For Ga3InO6 (Cm), the question is which share of Ga replaced by Al brings the band gap to 5.38 eV within 0.07 eV. Calculations with PBE0@PBE in GPAW were used to find out. All structures had first been relaxed with PBEsol, and these relaxed structures were then used for the calculations. Only a fixed set of settings was available for the calculations, namely 0, 33.3, 66.7 and 100 %, so the answer has to be one of these.

The search began with a run at 0 %, giving 4.31 eV. The first run used the setting at one end of the available range, and the value it gave was too low. This meant that only the settings on one side of it were left to try, so the next run used 66.7 %, which gave 5.33 eV. As this falls within the tolerance, no further runs were needed.